**Finding a crystal with a given bulk modulus among crystals that contain zirconium**

This section searches 11 crystals that contain zirconium for one with a bulk modulus of 55.28 GPa, to within 8.00 GPa. Candidates are calculated one at a time with SevenNet-l3i5 in SevenNet 0.13.0. The following table collects the volume per atom of every candidate, taken from earlier calculations.

```
candidate            volume per atom (Å³)
ZrHfPb2O6 (Cm)                      14.96
Ba3ZrSn2O9 (P4/mmm)                 14.93
ScZrTaO6 (P4_2nm)                   12.54
Zr3HfN4 (P4/mmm)                    12.12
CaZrCu2Sn2 (R3m)                    21.63
Zr2NbO6 (Immm)                      11.20
Ba3SrZr4O12 (Pm)                    15.14
Sc2Zr2O7 (Fd-3m)                    12.44
La3LuZr4O14 (R-3m)                  14.29
Sr2ZrPbO6 (P4/mmm)                  15.24
Zr4SeS7 (R3m)                       24.37
```

Earlier results for crystals that contain zirconium indicate that a larger volume per atom mostly goes together with a lower bulk modulus. The choice of candidates was based on this.

The first candidate is Sc2Zr2O7, and its bulk modulus comes out as 158.77 GPa.

Since the result lies above the target, the next candidate should have a larger volume per atom. This is CaZrCu2Sn2, with 21.63 Å³, and its calculation gives 66.78 GPa.

This is too high, so a crystal with a larger volume per atom is tried next: Zr4SeS7, whose volume per atom is 24.37 Å³. It gives 38.52 GPa.

After three runs, the search stops here. The volume per atom of the wanted crystal should lie between 21.63 Å³ and 24.37 Å³, as follows from the results gathered so far and from the rule used to guide the search. No untried candidate has a volume per atom in this range, and the nearest value found was 66.78 GPa for CaZrCu2Sn2.